We look for a crystal with a maximum zone-centre phonon frequency without LO shift of 639.5 cm⁻¹, give or take 10.0 cm⁻¹, among 13 crystals that contain copper. The calculations use PET-MAD-S 1.6 in UPET and are done for one candidate at a time.

To guide the search, we use the mean atomic mass of each candidate, which is already available:

```
candidate	mean atomic mass (u)
Al8Cu2PtRu (C222)	53.3
GaCu (P4/mmm)	66.6
CuAgPdBi (F-43m)	121.7
Cu3AsS4 (P-43m)	49.2
AlCuMo2Se8 (P2)	76.2
NiCu2O3 (P4_2/mmc)	39.0
CuAg2Sn (Pmmn)	99.5
Cu2AgPt (Pmm2)	107.5
InCu2Au (P4/mmm)	109.7
Cu2Pt (P-3m1)	107.4
CuGePF (P4/mmm)	46.5
Cu2AuAsTe4 (P-42m)	113.7
TiCu4Ru (F-43m)	67.2
```

Earlier calculations on crystals that contain copper show that the maximum zone-centre phonon frequency without LO shift mostly decreases as the mean atomic mass increases. This rule, which we apply only to crystals that contain copper, guides the choice.

The first candidate is Cu3AsS4, and its maximum zone-centre phonon frequency without LO shift comes out as 320.7 cm⁻¹.

Since the value is too low, we look for a lower mean atomic mass. NiCu2O3, at 39.0 u, gives 635.0 cm⁻¹.

This is the crystal we were looking for, so the search ends after two runs.